### Volume per atom of Co2PF (R-3m) as a function of pressure

The aim is to find the pressure at which the volume per atom of Co2PF (R-3m) reaches 9.861 Å³, within 0.010 Å³. This is determined by calculations with PET-OMAD-S in UPET 0.3.1. Runs are restricted to the settings 0, 2, 4 and 6 GPa.

At 0 GPa, the first run yields 9.967 Å³.

At this stage the result was too high. It is known that pressure lowers the volume per atom. Accordingly, the search moved to 2 GPa, where the calculated value was 9.860 Å³.

As this is within the tolerance of the target value, no further runs were made. The search required two runs.